Among 12 crystals of space group P-3m1, one with a mean nearest-neighbour distance of 2.087 Å to within 0.030 Å is sought. Candidates are calculated one after another, using PBEsol in VASP. The table below gives the known mean atomic mass of every candidate.

```
candidate   mean atomic mass (u)
Hf4NbCrN6                  78.58
SiGe3                      61.49
Y3Sb2S                     90.38
CsRbSnF6                   50.12
YBiO3                      69.18
Ba3Sc2HfO9                 54.96
Cs2PtF6                    63.88
NaLi2H3                     6.65
Rb2PtSi2                   84.44
ZrTi5N6                    34.55
In3Pd2                    111.46
K4PdPtC4                   50.59
```

For crystals of space group P-3m1, earlier results indicate that the mean nearest-neighbour distance is mostly larger where the mean atomic mass is higher. This trend is used to select the next candidate.

The first candidate is SiGe3, with a calculated mean nearest-neighbour distance of 2.406 Å. Since the value exceeds the target, the search moves to a lower mean atomic mass and takes ZrTi5N6 (34.55 u). Its result is 2.122 Å. With the value too high, the next choice is NaLi2H3, whose mean atomic mass of 6.65 u is lower. The calculation gives 2.108 Å. The value is within the tolerance of the target, so this is the crystal that was looked for, and three runs were needed.